We sought, among 12 films with (001) faces that contain carbon, a crystal with a surface energy of 0.66 J/m², within 0.10 J/m². The surface energy was calculated for one candidate at a time with PBEsol in the unnamed code. The table below gives the mean nearest-neighbour distance of each candidate, taken from earlier calculations.

| candidate | crystal structure | film | mean nearest-neighbour distance (Å) |
|---|---|---|---|
| TiC(001) | rock salt | 17.2 Å | 2.11 |
| WMoC(001) | P2_12_12 | 6.0 Å | 2.06 |
| Ag2CO3(001) | P2_1/m | 9.8 Å | 1.56 |
| Ta2NbC3(001) | Immm | 4.7 Å | 2.17 |
| HfTa2C3(001) | I4/mmm | 6.7 Å | 2.18 |
| Ti2CN(001) | Pmmn | 18.1 Å | 2.08 |
| Si2C(001) | Fd-3m | 10.1 Å | 2.00 |
| Ta4NbC4(001) | I4/m | 8.9 Å | 2.13 |
| CaC2(001) | I4/mmm | 15.8 Å | 1.68 |
| Hf2TiC3(001) | I4/mmm | 13.5 Å | 2.18 |
| LaC2(001) | I4/mmm | 19.6 Å | 1.72 |
| W2C(001) | Pbcn | 10.4 Å | 2.08 |

Earlier results for films with (001) faces that contain carbon show that those with a larger mean nearest-neighbour distance mostly have a higher surface energy, and this trend was used to guide the choice of candidates.

The first candidate is Ta4NbC4(001), for which the surface energy comes out at 2.13 J/m². Since the result is too high, a candidate with a smaller mean nearest-neighbour distance was selected, namely Si2C(001) (2.00 Å), which gives 0.98 J/m². As the result exceeds the target, we turned to LaC2(001), whose mean nearest-neighbour distance is smaller (1.72 Å). The calculated value is 0.91 J/m². This is too high, so a crystal with a smaller mean nearest-neighbour distance was chosen next: CaC2(001), with a mean nearest-neighbour distance of 1.68 Å. It gives 0.72 J/m². This is the crystal sought, identified after four runs.